## The band gap of crystals of space group R-3m: selection of a crystal with the wanted value

Among 13 crystals of space group R-3m, one with a band gap of 6.8 eV within 0.2 eV is searched for. Each candidate is calculated in turn with DD-RSH-CAM using VASP. Structures relaxed beforehand with r2SCAN were used. Known values of the mean atomic mass for all candidates are as follows.

| candidate | mean atomic mass (u) |
|---|---|
| Ca2SeS | 48 |
| Sr2SeS | 72 |
| MgCN2 | 16 |
| Ba2SeS | 96 |
| CsBiTe2 | 149 |
| MgHgO2 | 64 |
| Sc3GaN4 | 33 |
| Mg2SeS | 40 |
| ZnCN2 | 26 |
| Ba3P2O8 | 46 |
| Mg2TeSe | 64 |
| GaAl3N4 | 26 |
| SrCaO2 | 40 |

In choosing among the candidates, use is made of the observation that, for crystals of space group R-3m, a higher mean atomic mass mostly goes with a smaller band gap.

First, Sr2SeS is calculated. Its band gap is 3.8 eV. Too low. A lower mean atomic mass is chosen next, that of ZnCN2 (26 u), which yields 4.6 eV. Since the value is too low, MgCN2 is calculated next for its lower mean atomic mass of 16 u. The result is 6.8 eV. With three runs made in total, this crystal is identified as the one sought.